### Among crystals of three elements, one crystal with the wanted volume per atom

Here, 14 crystals of three elements are candidates for a volume per atom of 9.296 Å³, with a tolerance of 0.500 Å³. Their volumes per atom are calculated singly with PBE, run in the unnamed plane-wave code, until one fits.

Each candidate's mean atomic mass is known from the outset and appears in the table below.

```json
[
  {"candidate": "Hf3Ge3N8", "structure": "R3", "mean atomic mass (u)": 62},
  {"candidate": "MnCoO3", "structure": "R3c", "mean atomic mass (u)": 32},
  {"candidate": "IrWO4", "structure": "P-42_1m", "mean atomic mass (u)": 73},
  {"candidate": "Ag3Br2F", "structure": "P-3m1", "mean atomic mass (u)": 84},
  {"candidate": "Ti5CoSb2", "structure": "I4/mcm", "mean atomic mass (u)": 68},
  {"candidate": "CrCo2Si", "structure": "Heusler", "mean atomic mass (u)": 49},
  {"candidate": "CoMo2S4", "structure": "C2/m", "mean atomic mass (u)": 54},
  {"candidate": "Mn3Fe3O8", "structure": "R-3m", "mean atomic mass (u)": 33},
  {"candidate": "NaAgO", "structure": "P-42m", "mean atomic mass (u)": 49},
  {"candidate": "ScZnSi", "structure": "P-6m2", "mean atomic mass (u)": 46},
  {"candidate": "Co4Si3Ge", "structure": "R3", "mean atomic mass (u)": 49},
  {"candidate": "PrSbTe", "structure": "P4/nmm", "mean atomic mass (u)": 130},
  {"candidate": "Ga2AsP", "structure": "P-4m2", "mean atomic mass (u)": 61},
  {"candidate": "Be3CuO4", "structure": "Amm2", "mean atomic mass (u)": 19}
]
```

Among crystals of three elements, previous calculations indicate that a higher mean atomic mass usually goes with a larger volume per atom. This trend informs which candidate to examine next.

The search starts with PrSbTe, which gives 30.124 Å³. The result exceeds the target, and the search turns to a lower mean atomic mass. The choice is MnCoO3, at 32 u, which yields 9.316 Å³. The result identifies this crystal as the one sought, which concludes the search.